The lattice parameter a of SiSe2 (Ibam) as a function of share of Se replaced by S

At what share of Se replaced by S would the lattice parameter a of SiSe2 (Ibam) reach 5.5648 Å, within 0.0200 Å? Calculations with PBE+D3(BJ) in VASP were used to find out. Only a fixed set of settings was available for the simulations: 0, 25, 50, 75 and 100 %.

A first calculation at 25 % yielded 5.7015 Å. The value was above the target, but one run gave no direction, so the next was made at 0 %, giving 5.8560 Å.

According to a linear estimate from the last two points, the target lay at about 47 %. The run at 50 %, the nearest setting, gave 5.5766 Å. This matched 5.5648 Å closely enough, and the search was complete.